For Ta2O5 (Pmmn), I searched for the biaxial strain in the (001) plane that gives a band gap of 2.173 eV within 0.020 eV, using calculations with PBE in Quantum ESPRESSO. My calculations are limited to the settings -1, -0.5, 0, +0.5 and +1 %.

For a starting point I chose 0 %. This gave 2.346 eV. The value was above the target, but with only one run I did not know in which direction to change the setting. I therefore tried -0.5 % next and got 2.420 eV. I drew a straight line through my last two results, which crosses the target near +1.17 %. The nearest setting available was +1 %, giving 2.186 eV. That is close enough to the target of 2.173 eV, and the search ended after three runs.